**Tuning the in-plane stress of ZnAl6SiN8 (Pm) by biaxial strain in the (010) plane**

Target: an in-plane stress of -2.6 GPa for ZnAl6SiN8 (Pm), within 0.6 GPa. Setting varied: biaxial strain in the (010) plane. Method: PET-OMat-S in UPET. Keep in mind that the calculations are available at -1.5, -0.75, +0.75 and +1.5 % and at no other settings.

Starting at -1.5 %, we obtain -5.6 GPa. The current value is too low, and more stretching needs more tensile stress. This points to +0.75 % as the next setting. The run gives 2.9 GPa. The last two runs suggest, by a straight line, a setting of about -0.71 %. At -0.75 %, the closest available, the result is -2.8 GPa. That result is close enough to the target, and the search ends.